Strain normal to the plane of Rh (fcc) as a function of biaxial strain in the (001) plane

For Rh (fcc), we look for the biaxial strain in the (001) plane at which the strain normal to the plane equals −0.62 % within a tolerance of 0.10 %. The answer is found by running PET-OMat-S calculations in UPET 0.3.1 at several settings. The settings available for runs are -1.6, -0.8, +0.8 and +1.6 %, and each run uses exactly one of them.

Starting at −0.8 %, the value obtained is 0.71 %. The value so far was too high, and since a crystal that is stretched in a plane usually gets thinner across it, the search moved to +0.8 %, which gave −0.69 %.

With this the search was complete, since the result is within the tolerance. By interpolation between the calculated points, the value would be exactly −0.62 % at about +0.720 %.